The task is to identify which of 11 crystals of space group P-6m2 reaches a mean nearest-neighbour distance of 1.93 Å within 0.02 Å. Calculations with PBE in VASP 6.6.1 treat one candidate at a time.

The candidates and their known mean atomic mass are listed in the table below.

\begin{tabular}{lr}
\hline
candidate & mean atomic mass (u) \\
\hline
Ta2NbP3 & 91.29 \\
InCu3AgBi & 103.72 \\
ZrHfNb2N4 & 63.94 \\
Co3Ir & 92.25 \\
InCo4Bi & 93.26 \\
Si3GePb2 & 95.21 \\
Ni3Pt & 92.79 \\
In3Ag & 113.08 \\
Cu5Pt3 & 112.87 \\
La2Be3As4 & 67.17 \\
ZnBC & 29.40 \\
\hline
\end{tabular}

Among crystals of space group P-6m2, a higher mean atomic mass mostly goes with a larger mean nearest-neighbour distance, according to earlier results. The search makes use of this.

The calculation for InCu3AgBi, taken first, yields 2.66 Å.

Because the result is too high, ZnBC is calculated next. Its mean atomic mass of 29.40 u is lower, and it yields 1.93 Å.

This crystal fulfils the condition, which concludes the search.